Using r2SCAN in VASP, I looked for the biaxial strain in the (001) plane at which the mean nearest-neighbour distance of SrAg2Si2 (I4/mmm) equals 2.6455 Å to within 0.0020 Å. Only the following settings could be computed: -2, -1, 0, +1 and +2 %.

At -1 %, the result is 2.6382 Å. So far the value was too low. It is well established that stretching a crystal usually moves its atoms apart, so the next setting to try was 0 %, and it gave 2.6462 Å. That result lies within the tolerance, so two runs were all it took. If I interpolate between my runs, the value should be exactly 2.6455 Å near -0.09 %.